Bi2Te3 (R-3m): adjusting strain along [0001] under uniaxial stress to reach a prescribed density

Calculations with LDA, performed in CP2K 2026.2, are used to determine the strain along [0001] under uniaxial stress at which the density of Bi2Te3 (R-3m) equals 7.934 g/cm³ to within 0.004 g/cm³. Calculations are available only at the following settings: 0, +0.8, +1.6 and +2.4 %.

A first calculation is made at 0 % and returns 8.022 g/cm³. The result up to this point is too high. Given that stretching a crystal usually lowers its density, the setting +1.6 % is examined next. It gives 7.966 g/cm³.

According to a linear estimate based on the last two runs, the target should be met at about +2.51 %. At +2.4 %, the nearest setting that can be used, the result is 7.935 g/cm³. This agrees with the target of 7.934 g/cm³ within the tolerance, and the search ends after three runs.